Which of 15 crystals that contain zirconium has a density of states near the Fermi level of 1.58 states/eV per atom, within 0.05 states/eV per atom? We calculate the density of states near the Fermi level one candidate at a time with PBEsol in GPAW 26.7.0.

Earlier calculations supply the mean nearest-neighbour distance for all candidates. We list them in the table below.

| candidate | structure | mean nearest-neighbour distance (Å) |
|---|---|---|
| ZrNbC2 | P4/mmm | 2.265 |
| Ca3Zr3Sn2C2 | P-4m2 | 2.498 |
| Zr2HfNbSi4 | Pmmm | 2.670 |
| ZrIrMo2Si4 | Pm | 2.482 |
| YZrHCl | R3m | 2.428 |
| Ba2ZrTiSe6 | P-3m1 | 2.761 |
| ZrPt3Si3Ge | Pm | 2.486 |
| ZrCu | P4/nmm | 2.686 |
| ZrNb7 | P2/m | 2.796 |
| Zr2TiN3 | I4/mmm | 2.171 |
| ZrTe | zinc blende | 2.778 |
| Zr3Ga2Cu4 | P-62m | 2.529 |
| ZrGeSnC | Pmm2 | 2.284 |
| Zr6TiTe2 | P-62m | 2.836 |
| Zr3MoC4 | C2/m | 2.247 |

Earlier results for crystals that contain zirconium show that those with a larger mean nearest-neighbour distance mostly have a higher density of states near the Fermi level. We use this to guide the choice.

1. We start with Zr2TiN3, which gives 0.37 states/eV per atom.
2. Since the value is too low, we choose ZrNb7, with a larger mean nearest-neighbour distance of 2.796 Å, and obtain 1.56 states/eV per atom.

That matches the target 1.58 states/eV per atom within the tolerance, and the search stops at this crystal after two runs.